Calculations with r2SCAN in VASP 6.6.1 are used to locate the pressure at which the lattice parameter a of TiVSi4 (F222) reaches 4.635 Å to within 0.003 Å. Runs are limited to 0, 1.5, 3 and 6 GPa, and no intermediate settings are available.

We begin at 0 GPa, which gives 4.662 Å. Physically, pressure usually shortens the lattice parameters. As the value so far is too high, the next run was made with 1.5 GPa, which yields 4.648 Å. Drawing a straight line through the two most recent points gives about 2.9 GPa for the target. The closest setting we can use is 3 GPa, and it yields 4.634 Å. This lies within the tolerance, and the search is complete after three runs in total.